Which of 13 crystals of four elements has a band gap of 6.659 eV, within 0.200 eV? The band gap is calculated with HSE06 in VASP 6.6.1, one candidate at a time. All calculations used structures relaxed beforehand with PBEsol. The mean atomic mass of each candidate is known in advance:

```
candidate,structure,mean atomic mass (u)
Ba2HfTiO6,Pmm2,59.70
GdYPt2Sb2,R3m,146.64
Ti4GeSnO12,C222,31.93
GeSn2Te2S,P3m1,99.55
ZnGeAsP,P3m1,60.98
YIn4Sb3N8,P3m1,64.10
MgTiSb2S6,R3,50.81
Ba2SrTi3O9,P4mm,43.32
Al4GaSb2P3,R3m,51.41
KHClF,Ima2,23.64
CsK3Ag4O4,Imm2,62.14
Sc2AlInN4,Pmmm,35.97
KLaTi2O6,Pmm2,36.97
```

Within crystals of four elements, earlier results link a higher mean atomic mass to a smaller band gap in most cases. Candidates are chosen with this in mind.

The first candidate is GeSn2Te2S, with a band gap of 0.319 eV.

Since the value is below the target, the next candidate has a lower mean atomic mass: KHClF at 23.64 u, giving 6.687 eV.

This crystal fits the requirement within the tolerance, which completes the search after two runs.